## Screening crystals of space group F-43m that contain phosphorus for a chosen density

The task: find which of 12 crystals of space group F-43m that contain phosphorus reaches a density of 3.350 g/cm³, within 0.200 g/cm³, calculating one candidate at a time with PBE in VASP. The candidates and their known mean atomic mass are as follows:

| candidate | mean atomic mass (u) |
|---|---|
| Si5P | 29 |
| Si4PI | 45 |
| B5P | 14 |
| AlP5 | 30 |
| ZrHfP4 | 66 |
| LiIrP4 | 54 |
| BaGeP4 | 56 |
| TaPSe4 | 88 |
| LaPSe4 | 81 |
| Na4AlPS4 | 28 |
| RuReP4 | 69 |
| Rb4ErP | 90 |

Among crystals of space group F-43m that contain phosphorus, a higher mean atomic mass mostly goes with a higher density, according to earlier results. The search uses this. The first result, for BaGeP4, is 4.168 g/cm³. The value is too high, so Si4PI is tried next for its lower mean atomic mass of 45 u. It gives 4.082 g/cm³. This is more than the target, which points toward a lower mean atomic mass. Si5P, with 29 u, gives 3.088 g/cm³. A linear estimate from the last two results points to a mean atomic mass of about 33 u. The nearest remaining candidate is AlP5, at 30 u, which gives 3.315 g/cm³. That meets the target of 3.350 g/cm³, and the search stops after four runs.